The aim is to find, among 12 crystals of two elements, one with a Young's modulus of 231.6 GPa within 9.0 GPa. Candidates are calculated one after the other with r2SCAN in the unnamed plane-wave code. For each candidate, the volume per atom from earlier calculations is given in the table.

<table>
<tr><th>candidate</th><th>structure</th><th>volume per atom (Å³)</th></tr>
<tr><td>TaAg5</td><td>C2/m</td><td>17.2</td></tr>
<tr><td>ZnTe</td><td>R3m</td><td>28.6</td></tr>
<tr><td>CdTe</td><td>zinc blende</td><td>35.3</td></tr>
<tr><td>PdSi</td><td>Pnma</td><td>14.8</td></tr>
<tr><td>NbO2</td><td>I4_1/amd</td><td>11.8</td></tr>
<tr><td>ScIr2</td><td>cubic Laves</td><td>16.6</td></tr>
<tr><td>ZnPt</td><td>P4/mmm</td><td>14.2</td></tr>
<tr><td>TaMo2</td><td>I4/mmm</td><td>16.3</td></tr>
<tr><td>Ca2Sb</td><td>I4/mmm</td><td>31.6</td></tr>
<tr><td>PbTe</td><td>rock salt</td><td>34.9</td></tr>
<tr><td>IrGe</td><td>C2/m</td><td>16.0</td></tr>
<tr><td>CoSi2</td><td>I4/mmm</td><td>11.7</td></tr>
</table>

For crystals of two elements, earlier results indicate that the Young's modulus is mostly lower where the volume per atom is larger. The choice of candidates follows this.

For the first candidate, TaAg5, the Young's modulus comes out as 107.2 GPa. This is too low, so a crystal with a smaller volume per atom is next: CoSi2, with a volume per atom of 11.7 Å³. It gives 230.2 GPa. This crystal meets the target of 231.6 GPa within the tolerance, and the search stops.